Search among 16 crystals that contain yttrium for a formation energy of −1.6297 eV/atom within 0.0400 eV/atom, calculating one candidate at a time with PET-OMAD-S in UPET. Mean atomic mass, already known, for each candidate:

```
candidate           mean atomic mass (u)
Y3C2I (P-3m1)                       69.6
YScGa2N4 (Cm)                       41.2
YScGa2SbN5 (Imm2)                   46.5
YSc3Pt4Sb4 (P-43m)                 124.3
YSi2 (R-3m)                         48.4
YSc3In3N7 (R3m)                     47.6
YTaC2 (R-3m)                        73.5
Y3Ge6N11 (P4bm)                     42.8
YAlInN3 (P3m1)                      45.5
YZnAu (I4mm)                       117.1
KYTe2 (R-3m)                        95.8
Y6AlGaN8 (C2/m)                     46.4
Y4CuIr3 (Im-3m)                    124.5
YSc6InN8 (Cmmm)                     36.6
YScAlN3 (Cm)                        33.8
LaY3 (Cu3Au type)                  101.4
```

In earlier results for crystals that contain yttrium, the formation energy is mostly higher when the mean atomic mass is higher. This is used to pick candidates.

First candidate: Y4CuIr3, formation energy −0.6509 eV/atom.

To bring the result down, YSi2 was tried, having a lower mean atomic mass of 48.4 u. It gives −0.6058 eV/atom.

With YSi2 the result moved away from the target. So mean atomic mass is not all that counts, and the search continues. To bring the result down, YScAlN3 was tried, having a lower mean atomic mass of 33.8 u. It gives −1.6239 eV/atom.

This crystal meets the target of −1.6297 eV/atom within tolerance. Search ends.